**Biaxial strain in the (010) plane that gives Sc2InBN4 (Cm) the wanted volume per atom**

At which biaxial strain in the (010) plane does the volume per atom of Sc2InBN4 (Cm) come to 12.492 Å³? The answer is found by calculations with PBEsol in the unnamed plane-wave code. A deviation of up to 0.010 Å³ is accepted. The available settings are limited to -1.5, -0.75, 0, +0.75 and +1.5 %.

The first run is at +0.75 %. It gives 12.406 Å³. The value so far is too low. Since stretching a crystal usually gives it more volume, the next setting is taken from the side this points to. That setting is +1.5 %. It gives 12.492 Å³. The result is close enough to the target. The search finishes after two runs.